Task: set the biaxial strain in the (0001) plane so that the minimum direct gap of MoSe2 (P6_3/mmc) is 2.03 eV, within 0.02 eV. Method: HSE06. Program: VASP. The crystal structures were relaxed beforehand with PBE+D3(BJ), a different method. The available settings are -1.5, -0.75, 0, +0.75 and +1.5 %. No other setting can be run.

The first run, at +1.5 %, gives 1.85 eV. The first run used a setting at one end of the range. Its value was too low. Only settings on one side remain. The next run uses +0.75 %. It gives 1.93 eV.

The last two runs define a straight line. It meets the target near -0.19 %. The closest setting is 0 %, which gives 2.02 eV. This matches 2.03 eV within the tolerance. The search stops after three runs.